# Crystals of three elements screened by elastic constant C44

This search looked for a crystal among 12 crystals of three elements whose elastic constant C44 came to 52.2 GPa within 3.0 GPa, calculating each candidate in turn with SevenNet-0 in SevenNet 0.13.0.

The mean nearest-neighbour distance of each candidate was known from earlier calculations and is listed in the table below.

| candidate | structure | mean nearest-neighbour distance (Å) |
|---|---|---|
| Al2Pt8Te | P4/mmm | 2.715 |
| GdLuO3 | P3m1 | 2.261 |
| InNiAg | P3m1 | 2.701 |
| Eu2SeO | R-3m | 2.743 |
| NbMnFe4 | P6_3mc | 2.456 |
| Ti4CN2 | I4/mmm | 2.061 |
| K4LiF5 | R-3m | 2.564 |
| Ni6Si2Ge | P-62m | 2.362 |
| VCr2N3 | P-6m2 | 2.050 |
| CsTlF3 | cubic perovskite | 2.597 |
| PbSb2O6 | P-31m | 2.088 |
| AlCo2Ag | P-6m2 | 2.566 |

The choice of candidates followed earlier results for crystals of three elements, in which a larger mean nearest-neighbour distance mostly came with a lower elastic constant C44.

GdLuO3 was calculated first and gave 69.3 GPa. Since the value was above the target, the search moved to a larger mean nearest-neighbour distance with Ni6Si2Ge, at 2.362 Å, which gave 68.3 GPa. This was too high, so a crystal with a larger mean nearest-neighbour distance came next: NbMnFe4, with 2.456 Å. It gave 50.4 GPa. With this result, the crystal that had been sought was found after three runs.